Among 13 crystals of space group Pm that contain sulfur, we look for one with a band gap of 0.46 eV, to within 0.07 eV. Each candidate is calculated in turn with PBEsol, using VASP 6.6.1. For each candidate the formation energy is known from earlier calculations, and the values are as follows.

| candidate | formation energy (eV/atom) |
|---|---|
| Zn2SeS | -0.7284 |
| Hg4TeSe2S | -0.1564 |
| Cu4Bi3SbS8 | -0.3117 |
| Al2Cu2S3O | -0.9984 |
| Mg4TeSeS2 | -1.1853 |
| Zn2Hg4Te3S3 | -0.2487 |
| KAuH2S2 | -0.3619 |
| Zn3CdSeS3 | -0.7178 |
| Ta3VS10 | -0.6200 |
| Mg2Sn2SeS3 | -0.8720 |
| LuY3S3O3 | -2.8434 |
| Pt2Sn2Te2Se3S3 | -0.3615 |
| Zn3Cd3Te4S2 | -0.4336 |

Among crystals of space group Pm that contain sulfur, a higher formation energy has mostly gone with a smaller band gap in earlier results. We use this to decide which candidate to try.

First we calculate Hg4TeSe2S and obtain 0.00 eV. Too low. The next candidate, Zn3CdSeS3, has a lower formation energy of -0.7178 eV/atom and gives 1.50 eV. Treating the last two results as lying on a straight line, we expect the target near a formation energy of -0.3286 eV/atom. We take Cu4Bi3SbS8, whose formation energy of -0.3117 eV/atom is closest, and get 0.43 eV. This crystal satisfies the requirement, and we can stop after three runs.